Question: at which pressure does the lattice parameter a of CdF2 (fluorite) reach 5.461 Å, within 0.008 Å? The answer is obtained from PBE+D3 calculations in SIESTA. Calculations are available only at 0, 4, 8 and 12 GPa.

The search begins at 12 GPa with a result of 5.298 Å. The result is too low. The next setting, 4 GPa, was taken on the side indicated by the fact that pressure usually shortens the lattice parameters. It gave 5.400 Å. A straight line through the last two runs reaches the target at about −0.8 GPa. The nearest available setting is 0 GPa, which gives 5.462 Å. This satisfies the tolerance for the target value 5.461 Å, and the search ends after three runs.

Below, each run described above appears in the order it was made.

```
pressure (GPa)	a (Å)
12	5.298
4	5.400
0	5.462
```